For Ta3NbCN3 (Cm), the pressure giving a mean nearest-neighbour distance of 1.977 Å, within 0.001 Å, was sought. The runs used PBEsol in VASP. Runs were available for 0, 3, 6 and 12 GPa, and only for these.

A first run was made at 3 GPa. It gave 1.997 Å.

6 GPa was run next and gave 1.990 Å. It lay on the side indicated by physics, since pressure usually brings the atoms closer together and the value so far had been too high.

A linear estimate from the last two runs put the target at about 11.6 GPa. The run was made at 12 GPa, the closest setting available, and gave 1.977 Å.

The result lay within the tolerance of the target, so no further runs were made.